## Screening crystals of four elements for a target effective electron mass

The search covers 14 crystals of four elements, and ends when a candidate with an effective electron mass of 0.548 mₑ, within 0.020 mₑ, is found. Each LDA calculation is done in VASP. All structures used here had previously been relaxed with PBE. Previously calculated values of the band gap are as follows for each candidate.

```
candidate    structure  band gap (eV)
Cs2LiSbBr6        Amm2            0.5
Sr2ZrPbO6         P4mm            0.7
AlGaSeO6       P-42_1m            0.4
Al2CuAgSe4         I-4            0.7
Sr4Zr3SnO12       P4/m            3.7
K2SrSnCl6       P4/mmm            1.6
Ba6SiGeO10       I-42m            2.9
Li3Bi2PS6        P-3m1            0.4
Ba4Zr5PbO15       Cmmm            3.1
ZrSiGeO6            P2            4.2
La3YAl4O12       Im-3m            3.2
Na3TaH6O7           R3            4.1
Sr2TaInO6       P4/mmm            0.7
SiGe4SnN8           P1            1.4
```

The choice is guided by earlier results for crystals of four elements: in these, the effective electron mass is mostly larger where the band gap is larger.

1. The search starts with Sr2ZrPbO6, which gives 0.234 mₑ.
2. Too low, so La3YAl4O12 is chosen next for its larger band gap of 3.2 eV. Its result is 0.526 mₑ.
3. As the result is too low, the search moves to a larger band gap, choosing Sr4Zr3SnO12 (3.7 eV). This gives 0.494 mₑ.
4. Sr4Zr3SnO12 goes against the expected trend, moving the result away from the target. Other factors besides the band gap must matter. As the result is too low, the search moves to a larger band gap, choosing Na3TaH6O7 (4.1 eV). This gives 0.538 mₑ.

This is the crystal being sought, so the search ends here.